### Adjustment of biaxial strain in the (0001) plane to meet a strain normal to the plane specification for Ta4VN5 (P-6m2)

The task is to locate the biaxial strain in the (0001) plane at which Ta4VN5 (P-6m2) reaches a strain normal to the plane of -0.75 %, with a tolerance of 0.09 %. Calculations were done with MACE-MPA-0 in MACE 0.3.16. Only the following settings can be checked: -1.6, -0.8, +0.8 and +1.6 %.

Run 1 was made at +0.8 % and gave -0.41 %. The value so far is too high. Since a crystal that is stretched in a plane usually gets thinner across it, the next run moves to +1.6 %, which gives -0.79 %.

Since this is within tolerance, the search ends after two runs. For reference, interpolation gives about +1.516 % as the setting for exactly -0.75 %.